Our target is a mean nearest-neighbour distance of 2.033 Å for MgZnCd2O4 (P3m1), within 0.001 Å. We vary the biaxial strain in the (10-10) plane and calculate each setting with PBEsol in VASP. Runs are available at -2.4, -1.2, 0, +1.2 and +2.4 % and at no other setting, so the answer must be one of these.

We start with 0 % and obtain 2.042 Å. The value so far is too high. Since stretching a crystal usually moves its atoms apart, we move to −1.2 %, which gives 2.033 Å. This result meets the target within the tolerance, and the search ends.